Target: a change in volume per atom of 2.131 %, within 0.200 %, among 14 point defects in crystals that contain selenium. Each candidate is calculated with r2SCAN in the unnamed code, one after the other. Values of the distance to the site's neighbours, known from earlier calculations, are available for every candidate:

| candidate | crystal structure | defect | mean distance to neighbours (Å) |
|---|---|---|---|
| Zn4BeTe2Se3 | Imm2 | Ga-doped, cell of 30 atoms | 2.6510 |
| Mg2Cd3Se4S | Imm2 | Cl-doped, cell of 30 atoms | 2.7691 |
| Pd3Se4 | I4_1/amd | Cl-doped, cell of 28 atoms | 2.6116 |
| ZnSe | wurtzite | Ag-doped, cell of 36 atoms | 2.5843 |
| Bi2SeO2 | I4/mmm | 20% Te | 3.5940 |
| HgSe | zinc blende | In-doped, cell of 32 atoms | 2.6334 |
| ZnAg2GeSe4 | I-4 | Ga-doped, cell of 40 atoms | 2.4129 |
| Sn2PbTeSe2 | P2_1 | Bi-doped, cell of 24 atoms | 3.2246 |
| CdHg2Se2S | Cmc2_1 | Te-doped, cell of 36 atoms | 2.7877 |
| GaCuSe2 | I-42d | C-doped, cell of 32 atoms | 2.1795 |
| Zn6TeSe3S2 | P2 | N-doped, cell of 24 atoms | 1.9841 |
| GaAgSe2 | I-42d | Cl-doped, cell of 32 atoms | 2.7428 |
| Mg2CdSeS2 | Cmc2_1 | Be-doped, cell of 36 atoms | 2.2095 |
| Ga4SnSb2Se | I-42m | Bi-doped, cell of 40 atoms | 2.7100 |

In point defects in crystals that contain selenium, the change in volume per atom is mostly larger when the distance to the site's neighbours is larger, as earlier results show. The search uses this trend to pick candidates.

For Bi-doped Sn2PbTeSe2, the first candidate, the result is 1.185 %. Since the value is below the target, a crystal with a larger distance to the site's neighbours is chosen next. This is Bi2SeO2 with 20% Te, at 3.5940 Å, and it gives 2.030 %. That is within the tolerance, which ends the search with this crystal.